The task is to find the pressure at which CuSn (NiAs type) has a Drude plasma energy of 8.377 eV, within 0.005 eV. The runs use PBEsol in VASP 6.6.1. Runs can be made only at 0, 2, 4 and 6 GPa. Settings in between cannot be run.

First run: 6 GPa, giving 8.394 eV.

A value that is too high at an end setting leaves one direction open. The search takes that direction. 4 GPa gives 8.367 eV. No setting reaches 8.377 eV within the tolerance. The two neighbouring settings 4 GPa and 6 GPa give results on either side of it. Of these, 4 GPa is closer, with 8.367 eV. Drawing a straight line between the results gives roughly 4.7 GPa.